**Choosing the pressure for a target density in TiMoN2 (P-6m2)**

We want to know at what pressure the density of TiMoN2 (P-6m2) comes to 7.242 g/cm³, give or take 0.010 g/cm³. To find out, we run PBE in VASP 6.6.1. Calculations are limited to this set: 0, 3, 6 and 9 GPa.

We start at 9 GPa and get 7.376 g/cm³.

A value that is too high has to be corrected, and because pressure raises the density, the correction means going to 3 GPa. That run gives 7.243 g/cm³. This is within the tolerance of the target, so the search stops here.